## Finding among crystals that contain tin a crystal with a target effective hole mass

The target was an effective hole mass of 1.318 mₑ, with a tolerance of 0.060 mₑ, and the candidates were 10 crystals that contain tin. Each run used r2SCAN in VASP 6.6.1 and covered a single candidate. The calculations started from structures that had been relaxed with PBEsol. The table below lists the band gap of each candidate, taken from earlier calculations.

<table>
<tr><th>candidate</th><th>structure</th><th>band gap (eV)</th></tr>
<tr><td>Cs2SnPbI4Br2</td><td>Pmmm</td><td>0.729</td></tr>
<tr><td>Si2GeSnO8</td><td>Cmm2</td><td>3.183</td></tr>
<tr><td>CdSnTeSe</td><td>R3m</td><td>0.508</td></tr>
<tr><td>HfTiSn2O6</td><td>P4/mmm</td><td>1.381</td></tr>
<tr><td>Si3Ge2Sn</td><td>Imm2</td><td>0.456</td></tr>
<tr><td>TiSiSn2O8</td><td>Cmm2</td><td>2.420</td></tr>
<tr><td>SnSiO4</td><td>Pmn2_1</td><td>2.731</td></tr>
<tr><td>Ti3SnSe8</td><td>P-4</td><td>1.148</td></tr>
<tr><td>HfSi2SnO8</td><td>Pm</td><td>3.027</td></tr>
<tr><td>Sr3HfTiSnO9</td><td>Amm2</td><td>3.262</td></tr>
</table>

The choice was guided by earlier results for crystals that contain tin: among them, a larger band gap mostly came with a larger effective hole mass.

A first run was made for TiSiSn2O8, giving 1.624 mₑ. The last value exceeded the target, so Ti3SnSe8, with its smaller band gap of 1.148 eV, was calculated next, giving 1.329 mₑ. This crystal met the target within the tolerance, and the search ended after two runs.